The question is which of 16 crystals that contain palladium has a linear thermal expansion coefficient at 300 K of 13.6 ×10⁻⁶/K, within 0.4 ×10⁻⁶/K. The linear thermal expansion coefficient at 300 K is calculated with PBEsol in VASP 6.6.1, one candidate at a time. For each candidate, the bulk modulus is known from earlier calculations and appears in the following table.

```
candidate     structure  bulk modulus (GPa)
InPd3            I4/mmm              173.11
YPd2Si2          I4/mmm              144.66
PdPt3As8            R-3              149.07
SrPd2       cubic Laves               96.50
CaPd2As2         I4/mmm              100.73
PdRh             P4/mmm              248.16
CaPd2P2          I4/mmm              127.85
LiMgCdPd          F-43m               75.61
HfAlPd2         Heusler              174.25
LuInPd2         Heusler              127.49
LiPd2Ge         Heusler              142.72
LiPd2Sn         Heusler              126.02
LuPd2Pb         Heusler              115.59
Ca2AgPd2           Immm               72.56
TiPdGe     half-Heusler              149.58
ZrPdSi             Pnma              176.68
```

The choice is guided by earlier results for crystals that contain palladium: in these, a higher bulk modulus mostly comes with a smaller linear thermal expansion coefficient at 300 K.

For LuInPd2, the first candidate, the result is 14.1 ×10⁻⁶/K. This is too high, so a crystal with a higher bulk modulus is next: CaPd2P2, with 127.85 GPa. It gives 13.8 ×10⁻⁶/K. This is the crystal sought, and the search ends.